Finding the biaxial strain in the (0001) plane that gives GaSe (R3m) a target strain normal to the plane

The task is to find the biaxial strain in the (0001) plane that gives GaSe (R3m) a strain normal to the plane of -1.289 %, to within 0.200 %. The runs use LDA in CP2K. Calculations are available only at the following settings: -3, -1.5, +1.5 and +3 %.

At -3 %, the result is 2.266 %. The value so far is too high. Since a crystal that is stretched in a plane usually gets thinner across it, the next run moves to +1.5 %, which gives -1.179 %. That falls within the tolerance, which ends the search. It took two runs in total.